Using r2SCAN in the unnamed code, I search for the strain along [1-100] under uniaxial stress at which the minimum direct gap of Si3N4 (P6_3/m) equals 5.191 eV, within 0.005 eV. For this question, I am limited to -3, -2, -1 and 0 %.

At -3 % the calculation gives 5.124 eV. Since I began at an extreme setting and the value was too low, every remaining candidate lies on one side of it. I therefore move to -2 % and obtain 5.154 eV. The linear estimate from the last two runs puts the target at about -0.8 %. The nearest setting I can use is -1 %, and there I get 5.181 eV. The last step went the right way but not far enough, so I go further, to 0 %. It gives 5.204 eV. Neither -1 % nor 0 % gives a result within the tolerance, although the target of 5.191 eV lies between them and no setting is available in between. The closest is -1 % with 5.181 eV. Interpolating linearly, I estimate that the target is reached at about -0.6 %.